At which biaxial strain in its plane does the band gap of HfS3 (single layer) come to 1.592 eV, within 0.006 eV? Calculations with r2SCAN in VASP answer this. For this exercise, the available settings are limited to 0, +0.8, +1.6 and +2.4 %.

At 0 %, the first run gives 1.510 eV.
Since the starting setting was an extreme one and its result came out too low, the search can only move in one direction. Trying +0.8 % gives 1.543 eV.
That moved in the right direction, though not far enough. Going further, to +1.6 %, gives 1.575 eV.
The last two runs, joined by a straight line, point to about +2.03 %. At +2.4 %, the nearest setting available, the result is 1.605 eV.
No setting meets the tolerance. The target of 1.592 eV lies between the results for +1.6 % and +2.4 %, two neighbouring settings, but neither is close enough. The closer one is +2.4 %, with 1.605 eV. A straight line between the two results reaches 1.592 eV at about +2.05 %.